Question: at which thickness of a film with (110) faces does the band gap of Si2N2O (Cmc2_1) reach 3.77 eV, within 0.01 eV? Calculations with PBEsol in the unnamed code answer it. Runs are possible only at the following settings: 4.7, 9.4, 14.1 and 18.8 Å.

First run: 14.1 Å, giving 3.75 eV.

This is too low, and one run does not show which way to go. A second run at 9.4 Å gives 3.64 eV.

The change moved away from the target, so the next run is on the other side, at 18.8 Å. It gives 3.77 eV.

The target 3.77 eV is met within the tolerance, and the search ends.